Which share of Sb replaced by As gives Ga2In4Sb3P3 (Cm) a mean nearest-neighbour distance of 2.551 Å, to within 0.003 Å? Runs with MACE-MPA-0 in MACE settle the question. You can run the calculation only at 0, 33.3, 66.7 and 100 %.

The search begins at 0 %, which gives 2.563 Å. The first value is too high, and the setting behind it already lies at the edge of the range. The remaining candidates all lie on one side, and 33.3 % comes next. It yields 2.550 Å. That meets the target within the tolerance. The search ends here, after two runs.